Calculations with PBE, performed with the unnamed plane-wave code, are used to establish at which biaxial strain in the (100) plane the band gap of K2MnPI (Ima2) comes to 0.270 eV within 0.005 eV. The settings open to calculation are restricted to 0, +1, +2 and +3 %.

At 0 %, the first run yields 0.344 eV. A value that is too high was obtained in the first run, which used the end point of the range of settings. The remaining settings all lie on one side of it, and +2 % is taken next. It gives 0.273 eV. This is within the tolerance, and the search ends.